Among 11 crystals of space group R32, I searched for a band gap of 3.19 eV within 0.10 eV, running r2SCAN in VASP for one candidate at a time. The input structures are PBEsol-relaxed.

Known beforehand for each candidate is its mean atomic mass:

| candidate | mean atomic mass (u) |
|---|---|
| SrLa2TiO6 | 50.93 |
| Na2NbPO6 | 26.59 |
| AlInO3 | 37.96 |
| RbLiNb2S6 | 47.06 |
| Y2TiGeO6 | 39.43 |
| KLiNb2S6 | 42.42 |
| NaLiNb2S6 | 40.81 |
| Ni3S2 | 48.04 |
| LiAgSb2O6 | 45.43 |
| MgGeO3 | 28.99 |
| LaFe2SbO6 | 46.84 |

In crystals of space group R32, the mean atomic mass and band gap have mostly moved in opposite directions in earlier results: a higher mean atomic mass, a smaller band gap. That is used to pick the next candidate.

1. RbLiNb2S6 first: 0.00 eV.
2. Since the value is too low, a lower mean atomic mass is needed. MgGeO3, with 28.99 u, gives 3.70 eV.
3. Too high, so next a crystal with a higher mean atomic mass: AlInO3 (37.96 u), which gives 3.23 eV.

This crystal meets the target within the tolerance. Total: three runs.